Here is the search for a band gap of 2.569 eV, within 0.100 eV, among 13 crystals of space group C2. Each candidate was calculated in turn with vdW-DF-C09 in SIESTA. The table below collects the formation energy of the candidates from earlier calculations.

| candidate | formation energy (eV/atom) |
|---|---|
| Mg10GeBi | −0.0452 |
| Ga2Cu2SeS3 | −0.6541 |
| Sc2BiSbS4 | −1.4311 |
| TiGe4SnO12 | −1.8632 |
| Si2CO6 | −2.2015 |
| ZnGe2SnO7 | −1.6462 |
| Mg10AlBi | −0.0194 |
| Mg10GaBi | −0.0487 |
| MgGe2SnO7 | −1.9235 |
| CdGe2SnO7 | −1.6088 |
| NiGeP2Se6 | −0.0999 |
| NiSnP2Se6 | −0.1271 |
| Al2Cu2SeS3 | −0.8837 |

To choose, I relied on what earlier results show for crystals of space group C2: where the formation energy is higher, the band gap is mostly smaller.

Starting with Al2Cu2SeS3, I got a band gap of 1.755 eV. Since the result was too low, I moved to a crystal with a lower formation energy, Sc2BiSbS4 (−1.4311 eV/atom), and got 0.000 eV. The result for Sc2BiSbS4 moved away from the target, against the rule of thumb, so the formation energy is clearly not all that counts. With the result too low, Si2CO6 came next because of its lower formation energy (−2.2015 eV/atom). It gave 6.115 eV. The last two results, joined by a straight line, point to a formation energy of about −1.7548 eV/atom. Among those left, TiGe4SnO12 is closest with −1.8632 eV/atom. Its result was 2.631 eV. That puts it within the tolerance, so I stopped the search with this crystal.